A target elastic constant C12 among crystals with the hcp structure

Here the search runs over 11 crystals with the hcp structure, seeking an elastic constant C12 of 79.7 GPa within 8.0 GPa. We compute one candidate at a time, with PET-OMat-S in UPET 0.3.1. Earlier calculations give the following values of volume per atom for the candidates.

| candidate | volume per atom (Å³) |
|---|---|
| Mg | 22.67 |
| Sc | 24.67 |
| Os | 14.36 |
| Ru | 13.77 |
| Cu | 11.81 |
| Al | 16.51 |
| Re | 15.04 |
| Y | 32.85 |
| Hf | 22.41 |
| Co | 10.79 |
| Pd | 15.38 |

Earlier results for crystals with the hcp structure show that those with a larger volume per atom mostly have a lower elastic constant C12. This guides the choice of the next candidate.

Our first choice is Y. Its elastic constant C12 is 21.0 GPa.

Since this falls short, we choose a candidate with a smaller volume per atom, namely Sc (24.67 Å³). Its result is 35.6 GPa.

That is too low, so next we take a crystal with a smaller volume per atom: Hf, whose volume per atom is 22.41 Å³. It gives 59.3 GPa.

Too low. The next candidate, Al, has a smaller volume per atom (16.51 Å³) and gives 69.3 GPa.

The value is below the target, so we turn to a crystal with a smaller volume per atom. For Pd, at 15.38 Å³, the result is 148.9 GPa.

The search ends without a match. On the results so far and the rule guiding the search, the crystal sought should have a volume per atom between 15.38 Å³ and 16.51 Å³, yet none of the untried candidates falls in that range. The closest result was that of Al, at 69.3 GPa.